A search among crystals of space group R-3 that contain oxygen for a chosen density

The question was which of 14 crystals of space group R-3 that contain oxygen had a density of 2.559 g/cm³, within 0.100 g/cm³. The density was calculated for one candidate at a time with rigid-ion Morse in LAMMPS 22 Jul 2025.

Each candidate's mean atomic mass was available in advance and is shown in the table below.

```
candidate  mean atomic mass (u)
TiNiO3                    30.91
Li8TiO6                   13.29
MnGeO3                    35.11
ZnSnO3                    46.42
ZrSn3O8                   47.95
Al2O3                     20.39
CrFeO3                    31.17
MgSiO3                    20.08
Sr2Zr7O16                 42.79
TiZnO3                    32.25
MnSnO3                    44.33
ZrMnO3                    38.83
MnSiO3                    26.20
ZnGeO3                    37.20
```

The choice was guided by earlier results for crystals of space group R-3 that contain oxygen, in which a higher mean atomic mass mostly went with a higher density.

1. The calculation for MgSiO3, the first candidate, gave 3.602 g/cm³.
2. This was too high, so a crystal with a lower mean atomic mass was tried next: Li8TiO6, with a mean atomic mass of 13.29 u. It gave 2.582 g/cm³.

This crystal met the target within the tolerance, which concluded the search after two runs.